The pressure at which the volume per atom of Ba2ZrTiO6 (Fm-3m) reaches 14.04 Å³, within 0.08 Å³, is sought by calculations with SevenNet-l3i5 in SevenNet 0.13.0. No settings other than 0, 5, 10, 15 and 20 GPa were considered in the runs.

The first calculation, at 0 GPa, results in 14.20 Å³.

So far the value is too high. 10 GPa is tried next, since pressure lowers the volume per atom. It gives 13.42 Å³.

The target is enclosed by the runs at 0 GPa and 10 GPa. The setting 5 GPa, between them, is therefore tried, giving 13.78 Å³.

The results for the neighbouring settings 0 GPa and 5 GPa bracket the target of 14.04 Å³, and no setting in between is available. Neither is within the tolerance. 0 GPa is closest, with 14.20 Å³. By linear interpolation the target corresponds to about 1.9 GPa.